Finding a suitable electron affinity among single layers that contain sulfur

The task is to find, among 16 single layers that contain sulfur, a crystal whose electron affinity is 4.82 eV, to within 0.05 eV. Each candidate is calculated in turn with HSE06 in VASP. These calculations start from structures that had been relaxed with r2SCAN, not with the method used for the values themselves.

The following table shows the band gap of the candidates, as found in earlier calculations.

| candidate | band gap (eV) |
|---|---|
| SnS2 | 2.486 |
| Mo2SeS3 | 2.068 |
| PtSnSe2S2 | 2.105 |
| Hf3SnSe2S6 | 0.896 |
| Sc2Sn2S5 | 0.598 |
| Pt2SnS6 | 2.391 |
| HfS2 | 2.166 |
| ZrS3 | 2.074 |
| HfTiS4 | 1.332 |
| CrAsS4 | 1.652 |
| Pt3Se4S2 | 2.047 |
| W2MoS6 | 2.124 |
| Pt2SnTe4S2 | 1.604 |
| GaS | 3.289 |
| Cr2AsPS8 | 1.770 |
| Sc2Ge2S5 | 1.446 |

The choice is guided by earlier results for single layers that contain sulfur. In these, a larger band gap mostly comes with a smaller electron affinity. We begin with Hf3SnSe2S6. Its electron affinity comes out as 5.86 eV. Too high. Mo2SeS3, with a larger band gap of 2.068 eV, comes next. It yields 4.11 eV. A straight line through the last two results puts the target at a band gap of about 1.593 eV. Of the remaining candidates, Pt2SnTe4S2 comes nearest, with 1.604 eV, and gives 4.12 eV. As the value falls short of the target, a crystal with a smaller band gap is chosen next. This is HfTiS4, at 1.332 eV, and the result is 5.32 eV. Joining the last two results with a straight line points to a band gap near 1.445 eV. The closest remaining candidate is Sc2Ge2S5, at 1.446 eV, which yields 4.82 eV. With this result the search ends: this crystal is the one that was looked for.